Goal: find the biaxial strain in the (0001) plane that gives LaAlO3 (R-3c) a volume per atom of 11.39 Å³, to within 0.02 Å³. Method: PET-OMat-S+D3(BJ) in UPET 0.3.1. Only 0, +1, +2 and +3 % can be used as settings.

We start at 0 %. The result is 10.90 Å³. We try +1 % next, because the value is too low and stretching a crystal usually gives it more volume. The run gives 11.05 Å³. From the last two runs, a linear estimate gives about +3.3 %. The closest setting we can use is +3 %. This gives 11.39 Å³. The result lies within the tolerance, so the search is over.